The task is to find the strain along [0001] under uniaxial stress that gives BaPb3 (R-3m) a uniaxial stress of −1.35 GPa within 0.10 GPa. Each run is an LDA calculation in VASP. Calculations can only be done at -2, -1, +1 and +2 %.

At +1 %, the first calculation gives 0.65 GPa.

So far the value is too high. The next setting follows from the fact that more stretching needs more tensile stress, which points to −1 %. Its result is −0.69 GPa.

Drawing a straight line through the last two results gives roughly −2.0 %. The next run is at −2 %, the nearest available setting, and gives −1.39 GPa.

With this result inside the tolerance, the search is complete after three runs.